**A crystal with a chosen density among crystals that contain zirconium**

One candidate at a time, PBE+D3(BJ) calculations in VASP give the density of 12 crystals that contain zirconium, until one reaches 4.987 g/cm³ within 0.100 g/cm³.

The candidates and their known mean atomic masses are as follows.

```
candidate         mean atomic mass (u)
ZrTiCl8 (P2)                        42
ZrVSeS3 (P3m1)                      53
Zr2CS2 (I4/mmm)                     52
ZrAsBr (P3m1)                       82
ZrTaSe4 (P-3m1)                     98
ZrSnSe2S2 (P2/m)                    72
ZrTiSn2S8 (P2)                      53
Zr4Se5S3 (P3m1)                     71
ZrHfTiSe6 (R3)                      88
ZrSnCl8 (P2)                        49
Zr3HfSe6S2 (Pm)                     83
ZrSnTe4 (P-3m1)                    120
```

The choice of candidate follows a pattern seen earlier for crystals that contain zirconium. Where the mean atomic mass is higher, the density is mostly higher as well. The calculation for Zr3HfSe6S2, the first candidate, gives 5.773 g/cm³. Too high. The next candidate should have a lower mean atomic mass, so we take ZrSnSe2S2 (72 u). Its result is 5.001 g/cm³. With a value this close to the target of 4.987 g/cm³, this crystal is the answer, found after two runs.